For Ga3Se2S (single layer), the question is which biaxial strain in its plane gives an electron affinity of 4.071 eV within 0.040 eV. Each run is an AM05 calculation in SIESTA 5.4.2. All crystal structures are those relaxed with PBE before the present runs. The answer is limited to the computed settings, which are -1.5, 0, +1.5 and +3 %.

First run: +3 %, giving 4.359 eV.

Because the first run, at the end of the range, gave too high a value, all remaining candidates lie on one side. The next is +1.5 %, with a result of 4.090 eV. This satisfies the tolerance. No more settings are tried.